Which of 12 crystals of space group Pm has a band gap of 0.743 eV, within 0.080 eV? The band gap is calculated for one candidate at a time, with HSE06@PBE in GPAW 26.7.0. The structures come from an earlier relaxation with PBE.

For every candidate, the mean atomic mass is already available:

<table>
<tr><th>candidate</th><th>mean atomic mass (u)</th></tr>
<tr><td>Mg2Hg2TeSe2S</td><td>95.9</td></tr>
<tr><td>HfSi3GeSnN8</td><td>40.4</td></tr>
<tr><td>Na2H2SO</td><td>16.0</td></tr>
<tr><td>Si5GeN8</td><td>23.2</td></tr>
<tr><td>Zn7HgSeS7</td><td>60.1</td></tr>
<tr><td>MgGeO2</td><td>32.2</td></tr>
<tr><td>SiGe2SnO8</td><td>35.0</td></tr>
<tr><td>Mg3Zn5O8</td><td>33.0</td></tr>
<tr><td>Si5PbN8</td><td>32.8</td></tr>
<tr><td>Mg3Zn4CdTe8</td><td>91.7</td></tr>
<tr><td>KLiTe2H2</td><td>50.5</td></tr>
<tr><td>Lu2Y2N3F3</td><td>62.7</td></tr>
</table>

The rule for crystals of space group Pm is simple. A higher mean atomic mass mostly comes with a smaller band gap. So mean atomic mass guides the search.

We begin with Si5PbN8 and get 2.793 eV. That is too high. So a crystal with a higher mean atomic mass is next: Mg3Zn4CdTe8, with 91.7 u. It gives 2.013 eV. This is too high, so we need a higher mean atomic mass. Mg2Hg2TeSe2S has 95.9 u. Its result is 0.761 eV. Mg2Hg2TeSe2S meets the target with 0.761 eV.